The maximum zone-centre phonon frequency without LO shift of crystals of space group Imm2: locating a crystal with a wanted value

The task is to find which of 10 crystals of space group Imm2 has a maximum zone-centre phonon frequency without LO shift of 524 cm⁻¹, within 20 cm⁻¹. For this, the maximum zone-centre phonon frequency without LO shift of one candidate after another is calculated with PET-OMat-S, using UPET.

From earlier calculations, the mean nearest-neighbour distance is already available for every candidate. These values are shown below.

| candidate | mean nearest-neighbour distance (Å) |
|---|---|
| Ge9Sn | 2.513 |
| EuAl2In2 | 2.861 |
| CaSi6N8 | 1.770 |
| NiPdIrSi6 | 2.388 |
| TiTaN2 | 2.192 |
| ZrHfNbN3 | 2.235 |
| Ta5NbN6 | 2.101 |
| Al3In2AsP4 | 2.428 |
| VNiPd | 2.571 |
| InB2Sb3 | 2.400 |

From earlier results it is known that, for crystals of space group Imm2, the maximum zone-centre phonon frequency without LO shift is mostly lower when the mean nearest-neighbour distance is larger. This rule, which is limited to crystals of space group Imm2, is followed here.

The calculation is first made for CaSi6N8, giving 1074 cm⁻¹.

The result lies above the target. For this reason Al3In2AsP4 is taken next, as its mean nearest-neighbour distance is larger (2.428 Å). A value of 424 cm⁻¹ is obtained.

If a straight line is drawn through the last two results, the target is expected at a mean nearest-neighbour distance of about 2.327 Å. The closest candidate left is NiPdIrSi6 (2.388 Å), for which 383 cm⁻¹ is obtained.

With NiPdIrSi6, the search has moved away from the target, contrary to the rule of thumb. Mean nearest-neighbour distance is thus only a rough guide, and further candidates are tried. A smaller mean nearest-neighbour distance should bring the value up, so ZrHfNbN3 is chosen, with 2.235 Å. Its result is 531 cm⁻¹.

The crystal that was sought has thus been found.